### Finding the strain along [0001] under uniaxial stress that gives YCo3 (R-3m) a desired volume per atom

The aim here is to find the strain along [0001] under uniaxial stress at which YCo3 (R-3m) has a volume per atom of 13.81 Å³ to within 0.01 Å³. We address this with PBEsol in VASP. Runs are available at 0, +0.8, +1.6 and +2.4 % and at no other settings.

Our first calculation was done at 0 %. It yields 13.78 Å³. The value so far is too low. Since stretching a crystal usually gives it more volume, the next run moved to +1.6 %, which gave 13.85 Å³.

A straight line through the last two runs reaches the target at about +0.69 %. The nearest available setting is +0.8 %, which gives 13.81 Å³. This meets the target of 13.81 Å³ within the tolerance, which concludes the search.

All of the runs described above are summarised in the following table, in chronological order.

```
strain (%),volume per atom (Å³)
0,13.78
1.6,13.85
0.8,13.81
```